**Matching a required work function within a set of films with (100) faces**

The aim is to identify, among 9 films with (100) faces, a crystal whose work function is 4.320 eV to within 0.040 eV. Candidates are calculated one after another with LDA using GPAW. The mean nearest-neighbour distance of each candidate is known from earlier calculations and is listed below.

| candidate | crystal structure | film | mean nearest-neighbour distance (Å) |
|---|---|---|---|
| Ta2NbAl9(100) | C2/m | 6.8 Å | 2.6383 |
| NiGe(100) | Pnma | 7.9 Å | 2.3217 |
| NbAs2(100) | C2/m | 12.1 Å | 2.5908 |
| MnGaSn(100) | P4/nmm | 6.1 Å | 2.5210 |
| Pt2SiGe(100) | Pmn2_1 | 5.4 Å | 2.3924 |
| TiNbO4(100) | Cmmm | 9.9 Å | 1.8956 |
| Hf2Ta3(100) | C2/m | 6.9 Å | 2.7173 |
| TaMnGe4(100) | C2/m | 4.1 Å | 2.5651 |
| CaBe2Ge2(100) | P4/nmm | 3.9 Å | 2.3595 |

For films with (100) faces, earlier results indicate that mean nearest-neighbour distance and work function mostly move in opposite directions. Candidates with a larger mean nearest-neighbour distance are therefore expected to have a smaller work function. The first candidate is NbAs2(100), with a work function of 4.871 eV. As the result exceeds the target, the next candidate should have a larger mean nearest-neighbour distance. Hf2Ta3(100), with 2.7173 Å, yields 3.535 eV. A linear estimate from the last two results places the target near a mean nearest-neighbour distance of 2.6430 Å. The closest remaining candidate is Ta2NbAl9(100), at 2.6383 Å, which yields 4.617 eV. The search closes here without a result. According to the results collected and the rule used to guide the search, a crystal meeting the aim would have a mean nearest-neighbour distance from 2.6383 Å to 2.7173 Å, and no untried candidate lies in this range. The closest approach, 4.617 eV, belongs to Ta2NbAl9(100).